The biaxial strain in the (0001) plane is sought at which MgZn3Se4 (P3m1) has a minimum direct gap of 1.26 eV, to within 0.02 eV. The minimum direct gap is calculated with PBE using Quantum ESPRESSO 7.5. Calculations are available only at the following settings: 0, +1.5, +3 and +4.5 %.

The search starts at 0 %, with a result of 1.35 eV. The first run used the extreme setting at one end of the available range, and its value was already too high. Only settings on one side of it could therefore bring the value down, and the next run used +1.5 %, which gave 1.27 eV. This lies within the tolerance of the target value, and the search ends here.